# Tuning the mean nearest-neighbour distance of KIn2PC (P4mm) by biaxial strain in the (110) plane

We searched for the biaxial strain in the (110) plane that brought the mean nearest-neighbour distance of KIn2PC (P4mm) to 2.476 Å, to within 0.001 Å, using r2SCAN calculations in VASP. Only a fixed set of settings was available for the simulations: -2.25, -1.5, -0.75 and 0 %.

The search began at -0.75 %, which gave 2.491 Å. The value so far was too high. Since stretching a crystal usually moves its atoms apart, the next run used -2.25 %, which gave 2.475 Å. This matched 2.476 Å closely enough, and the search was complete.